Calculations with rVV10 in the unnamed plane-wave code are performed on one candidate at a time to find which of 12 sheets that contain selenium has an electron affinity of 3.15 eV, within 0.04 eV.

The band gap of each candidate, known from earlier calculations, is listed in the following table.

```
candidate                    form  band gap (eV)
BiSb5Te6Se3          single layer            0.6
Bi2Se3               single layer            1.1
MgPSe3                   3 layers            1.9
Sb4Se3S3             single layer            0.8
PtSnSe4                  4 layers            0.3
BiSbTeSe2    parallel, Se over Se            0.6
Sc2TeSe2             single layer            1.1
InSe                     2 layers            0.8
Sb2Se3                   2 layers            0.7
Mo5Te2Se8            single layer            1.3
PbSeO3                   3 layers            2.8
Hf2TiSe4S2           single layer            0.2
```

In earlier results for sheets that contain selenium, crystals with a larger band gap were mostly found to have a smaller electron affinity, and this was taken into account in choosing the next candidate.

The first crystal examined is MgPSe3, and its electron affinity is 4.16 eV. To lower the result, a crystal with a larger band gap is selected: PbSeO3 (2.8 eV). Its calculation yields 3.18 eV. The target of 3.15 eV is reached within the tolerance, and the search was completed after two runs with this crystal.